Take WPb3O6 (Fm-3m). We change its pressure until the density is 9.80 g/cm³, within 0.02 g/cm³. The calculations are PBEsol, done in GPAW. The catch is that runs exist for 0, 1.5, 3 and 6 GPa and for nothing in between.

At 0 GPa, the first run gives 9.56 g/cm³. Right now we are too low. From physics, pressure raises the density. So the next run should use 1.5 GPa. That run gives 9.68 g/cm³.

From a straight line through the last two runs, the target sits at roughly 3.0 GPa. Running at 3 GPa, the closest option, gives 9.79 g/cm³. That is close enough to the target. The search took three runs.